# Which of the crystals that contain palladium has the wanted bulk modulus

Question: which of 11 crystals that contain palladium has a bulk modulus of 146.79 GPa, within 4.00 GPa? We calculate the bulk modulus with MACE-MPA-0 in MACE 0.3.16, one candidate at a time.

Here is the formation energy of each candidate, known from earlier calculations:

| candidate | structure | formation energy (eV/atom) |
|---|---|---|
| Pd4Mo | I4/m | -0.091 |
| Ni3PdSi8 | P4/mmm | -0.303 |
| HfTiZnPd | P4mm | -0.368 |
| PdPt3Bi3Sb5 | P1 | -0.364 |
| NiPd5Ge3 | Amm2 | -0.502 |
| CoNi2PdGe4 | Pm | -0.311 |
| Ni6PdIrSi8 | Pm | -0.525 |
| BaLiPdH3 | P6_3/mmc | -0.469 |
| SrPdPt4 | P-6m2 | -0.527 |
| FeCoNiPd | Pmmm | -0.011 |
| CrNiPdPt | P2/m | 0.019 |

The choice is guided by earlier results for crystals that contain palladium, in which a higher formation energy mostly meant a higher bulk modulus.

We start with Ni6PdIrSi8, which gives 162.24 GPa.

Too high, so we go to a lower formation energy: SrPdPt4 (-0.527 eV/atom), which gives 148.32 GPa.

So this is the crystal we were looking for.